Which of 15 crystals of space group P-6m2 has a maximum zone-centre phonon frequency without LO shift of 310 cm⁻¹, within 20 cm⁻¹? We calculate the maximum zone-centre phonon frequency without LO shift one candidate at a time with PET-OMat-S in UPET. Earlier calculations give the following values of bulk modulus for the candidates:

```
candidate   bulk modulus (GPa)
TiNi6SiGe5              146.09
Y2NiSi3                  93.82
GdYN2                   123.70
Mn2PI                    19.09
InCuSn2                  54.96
Co2SeS                  109.94
Cs2SnPCl                 17.90
LaCdGe                   56.57
HfCrN2                  287.48
Cr3Ge2                   71.09
TaNbCo4                 207.90
ZnNi4Pb                 136.87
ZrVN2                   251.86
Al5Co3Rh2               107.06
Ta2NbCN2                311.87
```

Among crystals of space group P-6m2, a higher bulk modulus has mostly gone with a higher maximum zone-centre phonon frequency without LO shift in earlier results, and this guides which candidate we try.

The first candidate is HfCrN2, with a maximum zone-centre phonon frequency without LO shift of 606 cm⁻¹.

The last value is too high. A lower bulk modulus points to GdYN2, at 123.70 GPa, which gives 405 cm⁻¹.

A straight line through the last two results puts the target at a bulk modulus of about 46.29 GPa. Of the remaining candidates, InCuSn2 comes closest, with 54.96 GPa, and gives 177 cm⁻¹.

Following a straight line through the last two points, we look for a bulk modulus near 95.06 GPa. That leads to Y2NiSi3 (93.82 GPa), with a result of 440 cm⁻¹.

The linear estimate from the last two results points to a bulk modulus near 74.61 GPa. The nearest remaining crystal is Cr3Ge2 (71.09 GPa), which gives 327 cm⁻¹.

This is the crystal we were looking for, so the search ends here.